The question addressed here is at which share of Si replaced by Ge the lattice parameter c of Si3Sn (P3m1) reaches 6.67 Å, within 0.01 Å, and calculations with GPAW at the PBEsol level are used to answer it. Because runs can be performed only at 0, 33.3, 66.7 and 100 %, the discussion that follows is confined to these settings.

The first run, at 66.7 %, gives 6.80 Å. The result exceeds the target, but one run alone does not reveal which way to move, so a further calculation at 100 % follows and gives 6.87 Å. The last two results, joined by a straight line, point to a setting of about 5 %. The nearest one, 0 %, gives 6.67 Å. Since this meets the target of 6.67 Å within the tolerance, the search ended here, having required three runs in all.